Among 10 films with (100) faces, the aim is to find one whose ionisation energy equals 4.297 eV to within 0.100 eV. Candidates are calculated one after another with PW91 in GPAW. Structural relaxation preceded these calculations and was performed with PBEsol. The table below lists the band gap of every candidate, taken from earlier calculations.

```
candidate             crystal structure                    film  band gap (eV)
Cs2S3(100)                       Cmc2_1                  15.1 Å           1.47
TaNO(100)                          C2/m                   6.2 Å           2.41
HfO2(100)                        Pca2_1                  10.4 Å           4.18
GaIn2As3(100)                      Imm2                   8.4 Å           0.96
Ti4SO7(100)                           –  12 Å, S at the surface           1.38
Ga3As2N(100)                       Imm2                   7.5 Å           1.35
Ga2O3(100)                         C2/m                  11.9 Å           2.27
Al2Ga2In2Sb3As3(100)                  –  8 Å, Sb at the surface           0.36
GaPO4(100)                          I-4                   7.4 Å           3.25
TaBiTe4(100)                     Pmn2_1                   7.8 Å           0.48
```

Earlier results for films with (100) faces show that those with a larger band gap mostly have a higher ionisation energy. This guides the choice of candidates.

First, Ti4SO7(100) is calculated, giving an ionisation energy of 6.932 eV.

Too high a value calls for a smaller band gap, so Al2Ga2In2Sb3As3(100) (0.36 eV) follows. It gives 4.360 eV.

The crystal therefore meets the requirement, and no further candidate is examined.